Among crystals of space group P6_3/mmc, a crystal with the wanted maximum zone-centre phonon frequency without LO shift

Which of these 11 crystals of space group P6_3/mmc has a maximum zone-centre phonon frequency without LO shift of 129.42 cm⁻¹, to within 10.00 cm⁻¹? We work through them one at a time with SevenNet-l3i5 in SevenNet 0.13.0. The following table collects the volume per atom of the candidates from earlier calculations.

| candidate | volume per atom (Å³) |
|---|---|
| CoPtSi | 12.64 |
| LiTlCo2 | 14.81 |
| ScZn4InO7 | 12.86 |
| Ti3InN2 | 12.80 |
| C | 5.72 |
| CuInS2 | 23.82 |
| Ti3GaN2 | 11.90 |
| Ti3AlN2 | 11.99 |
| CdNi2Si | 14.00 |
| PdPtSi | 14.62 |
| K3Sb | 44.04 |

Earlier results for crystals of space group P6_3/mmc show that those with a larger volume per atom mostly have a lower maximum zone-centre phonon frequency without LO shift. We use this to guide the choice among the candidates.

1. Our first calculation is for CoPtSi: 369.36 cm⁻¹.
2. Too high. The next candidate is CuInS2, with a larger volume per atom of 23.82 Å³, and it gives 428.11 cm⁻¹.
3. The value for CuInS2 moved the wrong way, which shows that the volume per atom is not the whole story. We keep going. To bring the value down we choose a larger volume per atom: K3Sb has 44.04 Å³ and gives 123.24 cm⁻¹.

That meets the target of 129.42 cm⁻¹ within the tolerance, and the search stops here.